At which biaxial strain in its plane does the mean nearest-neighbour distance of ZrSnTe2S2 (single layer) reach 2.6827 Å, within 0.0008 Å? I answer this question with calculations using PBE in GPAW 26.7.0. Calculations are available only at the following settings: -0.75, 0, +0.75 and +1.5 %.

At 0 %, the starting point, the result is 2.6776 Å.
The search has so far produced a value that is too low. As stretching a crystal usually moves its atoms apart, the setting to try next is +1.5 %. Its result is 2.6877 Å.
A straight line through the last two runs reaches the target at about +0.76 %. The nearest available setting is +0.75 %, and there I obtain 2.6828 Å.
This meets the target of 2.6827 Å within the tolerance, which concludes the search.

I summarise the runs of this section in the table below, keeping the order in which they were done.

| strain (%) | mean nearest-neighbour distance (Å) |
|---|---|
| 0 | 2.6776 |
| 1.5 | 2.6877 |
| 0.75 | 2.6828 |